To find a crystal among 12 crystals of four elements with a bulk modulus of 71.2 GPa (within 6.0 GPa), I calculated candidates one at a time using PBE in VASP.

Here is the mean nearest-neighbour distance for each candidate, taken from earlier calculations:

```
candidate,mean nearest-neighbour distance (Å)
ScGaBi2O6 (R3),2.07
Rb2KCrF6 (Fm-3m),2.25
CdHgSeS (P3m1),2.61
NaLiNb2O6 (R3),1.97
Hf3TiC2N2 (P4mm),2.20
BaNaGaF6 (P312),2.06
LiPtClO6 (P312),1.84
Cs2Na2TeS (P4mm),3.23
LaTaSi2O8 (I-4m2),1.75
Na4MgTe2Br2 (I4/mmm),2.87
AlBSbAs (Pmm2),2.31
CsBa2AsCl2 (P-6m2),3.38
```

Among crystals of four elements, a larger mean nearest-neighbour distance mostly goes with a lower bulk modulus, at least in earlier results. That is a useful guide here.

1. A first run on Cs2Na2TeS yields 16.8 GPa.
2. Since the result is below the target, I picked Na4MgTe2Br2, with a smaller mean nearest-neighbour distance of 2.87 Å, and got 23.4 GPa.
3. That is too low, so a crystal with a smaller mean nearest-neighbour distance comes next: AlBSbAs, whose mean nearest-neighbour distance is 2.31 Å. It gives 74.7 GPa.

Close enough: this is the crystal that was wanted.